Runs with PBE in GPAW 26.7.0 determine the thickness of a hydrogen-capped film with (110) faces at which Si2Sn (Imma) has an electron affinity of 3.060 eV, within 0.040 eV. Runs are possible at 3.9, 5.8, 7.7 and 9.7 Å only.

The first run, at 3.9 Å, gives 2.761 eV. The opening run takes the outermost setting and falls short of the target. No setting lies further out, so the next candidate is 7.7 Å. It gives 3.421 eV. The target lies between the results at 3.9 Å and 7.7 Å, so the next run uses 5.8 Å, which lies between them. It gives 3.076 eV. This lies within the tolerance, so the search stops here.